The question addressed here is which biaxial strain in its plane yields an electron affinity of 4.569 eV for HfSeS (single layer), within 0.007 eV. It is answered by HSE06@PBE calculations in GPAW. The geometries were not relaxed in these calculations but had been optimized earlier with r2SCAN. Runs are possible at -1, 0, +1 and +2 % only, and no other settings were considered.

Starting at 0 %, the calculation yields 4.664 eV.

A second run is required because the first value lies above the target and a single point does not indicate the direction. At +1 %, 4.617 eV is obtained.

A straight line through the last two results reaches the target at about +2.0 %. The nearest available setting, +2 %, gives 4.570 eV.

The result therefore agrees with the target of 4.569 eV within the tolerance, so no further runs were made. In total, three runs were required.